Selecting one of the films with (010) faces that contain sulfur by its electron affinity

Goal: an electron affinity of 4.8 eV, within 0.1 eV. Candidates: 12 films with (010) faces that contain sulfur. Method: PBE in SIESTA 5.4.2, one candidate per run. Before these calculations, the structures had been relaxed with PBEsol. From earlier calculations, the band gap of each candidate is known:

```
candidate	crystal structure	film	band gap (eV)
Si2P2S(010)	Cmc2_1	6.3 Å	0.87
Ga2S3(010)	Cc	12.8 Å	1.83
BaCSNCl(010)	P2_1/m	9.2 Å	4.06
Cu2SnS3(010)	Cc	17.1 Å	0.15
Ge4Te2SeS(010)	Cm	4.0 Å	0.62
Zn2CdHgS4(010)	Cm	5.9 Å	2.35
SnS(010)	Pnma	8.0 Å	1.07
Zn5TeSe3S(010)	Imm2	6.0 Å	1.78
CuAsS(010)	Pnma	5.6 Å	0.96
Pb6SeS5(010)	C2/m	12.6 Å	1.00
Zn2SeS(010)	Cm	3.9 Å	3.23
MnSbS2Br(010)	C2/m	3.8 Å	1.14
```

For films with (010) faces that contain sulfur, a larger band gap mostly means a smaller electron affinity. We use this to choose the next candidate.

The first candidate is Pb6SeS5(010). Its electron affinity comes out at 3.3 eV. The result is below the target. Next: a crystal with a smaller band gap, namely Cu2SnS3(010) (0.15 eV). Result: 4.8 eV. So the search ends with this crystal, close enough to 4.8 eV.